Which of the crystals that contain tellurium has the wanted mean nearest-neighbour distance?

Which of these 11 crystals that contain tellurium has a mean nearest-neighbour distance of 2.829 Å, within 0.020 Å? To answer that, the candidates were calculated one at a time with PET-OMat-S in UPET.

Before starting, we already had the mean atomic mass for all candidates, given in the following table.

| candidate | mean atomic mass (u) |
|---|---|
| Zn6TeSe5 (P3m1) | 76.23 |
| Be5CdTe6 (P31m) | 76.92 |
| SmLuTe2 (R-3m) | 145.13 |
| CaGa2Te4 (Cccm) | 98.56 |
| YAuTe2 (R3m) | 135.27 |
| LiAl2AgTe4 (I-4) | 84.90 |
| LiYTe2 (R-3m) | 87.76 |
| NaLiTe2 (P6_3/mmc) | 71.28 |
| Cu8Te3SeS4 (Cmm2) | 68.65 |
| CrGeTe2 (P-3m1) | 94.96 |
| SnPb4Te5 (R-3m) | 158.55 |

Among crystals that contain tellurium, a higher mean atomic mass has mostly gone with a larger mean nearest-neighbour distance in earlier results. I used that to guide the choice.

I started with LiAl2AgTe4, which gives 2.689 Å.

The value is too low. Going to a higher mean atomic mass leads to CaGa2Te4 at 98.56 u, which gives 2.767 Å.

Too low, so the next choice is a crystal whose mean atomic mass is higher. That is YAuTe2, at 135.27 u, and it comes out at 2.853 Å.

So the search ends here with no hit. It is worth seeing how that conclusion is reached. The results and the guiding rule together say the wanted crystal should have a mean atomic mass between 98.56 u and 135.27 u, and when I checked the candidates we had not run yet, none of them fell between those values. The closest result was YAuTe2's, at 2.853 Å.